The biaxial strain in the (0001) plane at which the mean nearest-neighbour distance of Ag (P6_3/mmc) comes to 2.7608 Å, within 0.0060 Å, is sought. Calculations were performed with EAM in LAMMPS 22 Jul 2025. No settings other than -4.5, -3, -1.5 and 0 % were considered in the calculations.

At 0 %, the first run yields 2.8869 Å. The next run used −3 %, which gave 2.8003 Å. This setting was chosen on the side indicated by physics, since stretching a crystal usually moves its atoms apart and the preceding value was too high. By a linear estimate from the last two runs, the target lies at about −4.4 %. The run is made at the nearest available setting, −4.5 %, and gives 2.7570 Å. The target 2.7608 Å is thereby reached within the tolerance, and no further runs were made.